**Target minimum direct gap: a search through crystals of space group R3m**

Target: a minimum direct gap of 2.8 eV, within 0.1 eV. Candidates: 12 crystals of space group R3m. Each is calculated in turn with PBEsol in Quantum ESPRESSO 7.5. Structures were not relaxed in this step. They had been relaxed beforehand with PBE.

The table lists the known mean atomic mass of each candidate.

```
candidate   mean atomic mass (u)
AlInAs2                     72.9
GaAlN2                      31.2
Al4SbAs3                    56.8
Mg3Cd5SeS7                  58.6
KClO3                       24.5
BaPbSeS                    113.9
AlGaSbP                     62.4
KBrO3                       33.4
KIO3                        42.8
Al2CS                       24.5
GaAlP2                      39.7
KNbO3                       36.0
```

Earlier results cover crystals of space group R3m. Within this group, the minimum direct gap is mostly smaller when the mean atomic mass is higher. This trend guides the next choice.

Run 1: KBrO3. Result: 3.8 eV. Since the value is too high, Al4SbAs3 follows. Its mean atomic mass of 56.8 u is higher. The calculation gives 0.5 eV. The last two results define a straight line. It reaches the target near a mean atomic mass of 40.5 u. GaAlP2 is the nearest candidate left, at 39.7 u. It gives 1.7 eV. Too low. The next pick is KNbO3, whose mean atomic mass is lower, at 36.0 u. It gives 3.3 eV. Outcome: no crystal found. Range expected for the mean atomic mass: 36.0 u to 39.7 u. This range follows from the results so far and the search rule. No untried candidate lies within it. Closest result: 3.3 eV, obtained for KNbO3. Runs made in total: four runs.